The search seeks, among 9 crystals that contain manganese, one with a density of 7.81 g/cm³ to within 0.20 g/cm³, calculating each candidate in turn with PET-OMat-S in UPET 0.3.1.

For each candidate the mean atomic mass is known beforehand:

| candidate | structure | mean atomic mass (u) |
|---|---|---|
| MnCo3Pt2 | P4/mmm | 103.6 |
| V2MnCoSb2 | R3m | 76.5 |
| Mn2WSn | Heusler | 103.1 |
| BaMn2PbO6 | P-6m2 | 55.0 |
| Mn2CoNi | Pmm2 | 56.9 |
| Mn2GaRh | P4/mmm | 70.6 |
| MnZn2Au | P4/mmm | 95.7 |
| MnCoNi2B2 | Fmm2 | 42.1 |
| LuMnRh2 | Heusler | 108.9 |

The choice is guided by earlier results for crystals that contain manganese, in which the density is mostly higher where the mean atomic mass is higher.

For MnZn2Au, the first candidate, the density comes out as 10.64 g/cm³. The value is too high. Mn2CoNi is calculated next, because its mean atomic mass of 56.9 u is lower. The result is 8.91 g/cm³. Too high, so the search turns to a lower mean atomic mass, choosing MnCoNi2B2 (42.1 u), which gives 7.92 g/cm³. This crystal meets the criterion, and the search concludes after three runs.